### Candidates for a given formation energy among crystals that contain calcium

The question addressed is which of 13 crystals that contain calcium has a formation energy of -0.551 eV/atom, within 0.100 eV/atom. The formation energy is calculated one candidate at a time with PBE in GPAW.

Values of mean nearest-neighbour distance from earlier calculations are given below for each candidate.

```
candidate  structure  mean nearest-neighbour distance (Å)
CaAu2Si2      I4/mmm                               2.6263
CaMgS2          R-3m                               2.7005
CaHfAl2O6        R32                               1.9531
Ca2InGe         Fmmm                               3.0826
CaZnO2          P3m1                               2.0542
Ca2NbBiO6     P4/mmm                               2.2211
CaAlCuAs2       Pmmm                               2.6507
CaIn2BiP      P6_3mc                               2.8451
NaCaLaI6        P312                               3.1914
SrCaTi2O6       I4mm                               2.0213
BaCaAl7Ga         P2                               2.8079
Ca2NCl         P-3m1                               2.5893
CaAlSi         P-6m2                               2.7125
```

Earlier results for crystals that contain calcium show that those with a larger mean nearest-neighbour distance mostly have a higher formation energy. This trend is used to guide the choice of candidates.

1. A first calculation was made for SrCaTi2O6, giving -3.095 eV/atom.
2. To bring the result up, a candidate with a larger mean nearest-neighbour distance is needed. The next calculation is for Ca2InGe, with a mean nearest-neighbour distance of 3.0826 Å, and gives -0.510 eV/atom.

This is the crystal that was looked for, and no further candidates are examined. In total, two runs were required.